### A target effective hole mass among crystals of three elements

This search goes through 11 crystals of three elements one at a time, calculating the effective hole mass with LAK in VASP 6.6.1, until one reaches 0.33 mₑ within 0.08 mₑ. Earlier calculations give the minimum direct gap of each candidate:

| candidate | minimum direct gap (eV) |
|---|---|
| AlIn3N4 (P3m1) | 0.8 |
| CaCO3 (R-3c) | 6.0 |
| MgSnO2 (P2_1/m) | 3.0 |
| InBN2 (P-4m2) | 1.3 |
| YNbO4 (Cmmm) | 2.9 |
| GaAlAs2 (P3m1) | 1.6 |
| ScTaO4 (P-4m2) | 3.5 |
| In3BN4 (R-3m) | 0.9 |
| Mg5SeS4 (I-4m2) | 4.1 |
| LuGaO3 (P6_3/mmc) | 3.4 |
| Zn2SeS (P3m1) | 2.3 |

Among earlier results for crystals of three elements, those with a larger minimum direct gap mostly have a larger effective hole mass, which guides the choice here.

For Mg5SeS4, the first candidate, the effective hole mass is 1.07 mₑ. The value is too high, so the next candidate, YNbO4, has a smaller minimum direct gap (2.9 eV). It yields 2.29 mₑ. The rule of thumb fails for YNbO4, whose result moved away from the target. Clearly the minimum direct gap is not the whole story, and the search continues. To bring the result down, we pick a crystal with a smaller minimum direct gap, namely AlIn3N4 (0.8 eV), and obtain 0.31 mₑ. So this is the one, and the search is complete after three runs.